Choosing the strain along [0001] under uniaxial stress at which Mn2TeSe (P-6m2) attains a required Fermi velocity

For Mn2TeSe (P-6m2), which strain along [0001] under uniaxial stress gives a Fermi velocity of 3.100 ×10⁵ m/s, within 0.010 ×10⁵ m/s? We answer this with calculations in VASP, using AM05. The calculations use structures that had previously been relaxed with PBEsol. A run may be requested at -3.6, -2.4, -1.2 and 0 %, but not at any other setting.

We begin at −3.6 %, which gives 3.079 ×10⁵ m/s. With the first run already at an end of the range and its value too low, there was just one direction left to go. Moving that way to −1.2 % gave 3.198 ×10⁵ m/s. Between −3.6 % and −1.2 % the value passes through the target. A run at −2.4 %, within that range, gives 3.137 ×10⁵ m/s. No available setting meets the tolerance. The neighbouring settings −3.6 % and −2.4 % give results on either side of 3.100 ×10⁵ m/s, and the closest is −3.6 %, at 3.079 ×10⁵ m/s. Interpolating linearly between them, the target would be reached at roughly −3.2 %.